# A search of crystals of space group I-4m2 for a specified band gap

The task was to identify which of 13 crystals of space group I-4m2 has a band gap of 1.87 eV within 0.10 eV. The band gap was computed successively for individual candidates with PBEsol in VASP 6.6.1.

As a starting point, the table below lists the mean nearest-neighbour distance of each candidate as obtained in earlier calculations.

| candidate | mean nearest-neighbour distance (Å) |
|---|---|
| Si3GeSn2 | 2.51 |
| LaCoAgSi2 | 2.59 |
| NbGaO4 | 1.96 |
| HfBN2Cl | 1.78 |
| Y2VAsO8 | 1.81 |
| CsCoCuS2 | 2.53 |
| SiGeSn2O8 | 1.76 |
| AlIn4Sb5 | 2.78 |
| Zn3Te2S | 2.50 |
| Ga3In2Sb5 | 2.71 |
| Cu2AgIr | 2.63 |
| YSc2AlGa4N8 | 1.97 |
| Cd5Se2S3 | 2.56 |

For crystals of space group I-4m2, earlier results indicate that the band gap is mostly smaller where the mean nearest-neighbour distance is larger. The search made use of this relation.

The calculation for Cu2AgIr, taken first, gives 0.00 eV. Since the result is too low, NbGaO4, whose mean nearest-neighbour distance is smaller at 1.96 Å, was calculated next, giving 1.80 eV. This crystal thus satisfies the target of 1.87 eV within the tolerance and is the one sought.